Search among 12 crystals that contain barium for a shear modulus of 36.4 GPa, within 3.0 GPa. Each candidate is calculated separately with PBEsol, using Quantum ESPRESSO 7.5. From earlier calculations, the formation energy of every candidate is known. The values are:

| candidate | structure | formation energy (eV/atom) |
|---|---|---|
| Ba2SrAl3Ge3H3 | R3 | -0.5633 |
| Ba3MgS4 | Pm-3m | -1.7689 |
| BaSi2 | P4_332 | -0.4225 |
| BaSrSi | half-Heusler | -0.3160 |
| Ba2NiWO6 | Fm-3m | -2.3639 |
| BaZrO3 | cubic perovskite | -3.3721 |
| BaCaMg4As4 | P2/m | -0.9310 |
| Ba2ScTaO6 | P4/mmm | -3.2783 |
| Ba2HfTiO6 | P4mm | -3.3476 |
| Ba3CdF8 | Pm-3m | -3.4085 |
| BaH2 | fluorite | -0.5076 |
| Ba3ZnCd2 | P-3m1 | -0.2401 |

Among crystals that contain barium, a higher formation energy has mostly gone with a lower shear modulus in earlier results. The search uses this as a guide. Ba2HfTiO6 is calculated first and gives 99.2 GPa. Too high. Next is a crystal with a higher formation energy, namely BaCaMg4As4 (-0.9310 eV/atom), which gives 35.1 GPa. This crystal meets the target 36.4 GPa within the tolerance, so it is the one sought. The search ends after two runs.